For V2O5 (Pmmn), the thickness of a film with (100) faces is varied until the minimum direct gap comes to 2.853 eV within 0.030 eV. Runs use the unnamed code with r2SCAN. Calculations can be run at 3.5, 5.3, 7.1 and 8.8 Å and at no other settings.

The search starts at 7.1 Å with a result of 2.438 eV. To find the direction from a result that is too low, a second run is made at 3.5 Å, giving 2.933 eV. Next run at 5.3 Å, between 3.5 Å and 7.1 Å, which bracket the target. It gives 2.862 eV. This meets the target 2.853 eV within the tolerance. The search ends here, after three runs.

Each run from this workflow appears below, in the sequence in which it was made.

\begin{tabular}{lr}
\hline
thickness (Å) & minimum direct gap (eV) \\
\hline
7.1 & 2.438 \\
3.5 & 2.933 \\
5.3 & 2.862 \\
\hline
\end{tabular}